The search concerns 10 crystals that contain oxygen, of which one with a minimum direct gap of 4.00 eV (within 0.09 eV) is wanted. Each minimum direct gap is calculated separately with PBE in GPAW 26.7.0.

The formation energy of each candidate is known from earlier calculations and is listed below.

```json
[
  {"candidate": "CaCdSn2O6 (R3)", "formation energy (eV/atom)": -1.84},
  {"candidate": "ZrHf2SiO8 (P2)", "formation energy (eV/atom)": -3.14},
  {"candidate": "LaScTa2O8 (I-4)", "formation energy (eV/atom)": -3.10},
  {"candidate": "LaSc2BiO6 (I-42m)", "formation energy (eV/atom)": -2.84},
  {"candidate": "Zr3GeO8 (Immm)", "formation energy (eV/atom)": -2.91},
  {"candidate": "ZrSiO4 (Fmmm)", "formation energy (eV/atom)": -2.92},
  {"candidate": "Na2TeO4 (Fddd)", "formation energy (eV/atom)": -1.38},
  {"candidate": "KLaHf2O6 (Amm2)", "formation energy (eV/atom)": -3.22},
  {"candidate": "HgPb2TeO6 (Fm-3m)", "formation energy (eV/atom)": -0.81},
  {"candidate": "SrHfO3 (P4mm)", "formation energy (eV/atom)": -3.29}
]
```

Earlier results for crystals that contain oxygen show that a higher formation energy mostly goes with a smaller minimum direct gap. This is used to guide the choice.

For KLaHf2O6, taken first, the minimum direct gap is found to be 3.82 eV. Too low a value is obtained, so the search moves to a lower formation energy. For SrHfO3, with -3.29 eV/atom, the result is 4.05 eV. The crystal sought is thus found after two runs.